# The minimum direct gap of crystals that contain lead and the search for a target value

To find the crystal among 14 crystals that contain lead whose minimum direct gap is 1.103 eV, within 0.070 eV, the candidates were calculated one by one with VASP at the SCAN level. From earlier calculations, the formation energy is available for every candidate, as shown in the following table.

```
candidate           formation energy (eV/atom)
HfSnPb2O6 (Fm-3m)                      -2.2314
Pb2SeSO6 (Pm)                          -1.3376
Ca3PbSe4 (Pmmm)                        -1.8454
ZrHfPb2O6 (Fm-3m)                      -2.7740
HfPbBi2O6 (Pmm2)                       -1.8150
ZrTiPb2O6 (Pmm2)                       -2.6544
CaHfPb2O6 (P4mm)                       -2.3185
Pb2TeS (P3m1)                          -0.4466
Ba2TiPbO6 (P4/mmm)                     -2.6885
Cu2PbO2 (C2/c)                         -0.8344
Al2PbTe4 (I422)                        -0.4355
ZnPbTe2 (P-4m2)                        -0.2506
Ti2SnPbO6 (P4/mmm)                     -2.5052
SnPbBi2O6 (Pmm2)                       -1.2294
```

Previous results for crystals that contain lead reveal a tendency for a higher formation energy to accompany a smaller minimum direct gap, and the candidates were chosen with this in mind.

Starting with Ti2SnPbO6, the minimum direct gap comes out as 1.601 eV. The result is too high, which points to a higher formation energy. The next candidate is therefore Ca3PbSe4, with a formation energy of -1.8454 eV/atom, and it gives 2.255 eV. This does not fit the rule of thumb, since the result for Ca3PbSe4 is further from the target, which means that more than the formation energy is involved, and the search continues. Since the result is too high, I chose a crystal with a higher formation energy next, namely Pb2TeS (-0.4466 eV/atom), and it gives 1.126 eV. This value is sufficiently close to the target, so this crystal is the one the search was aiming for.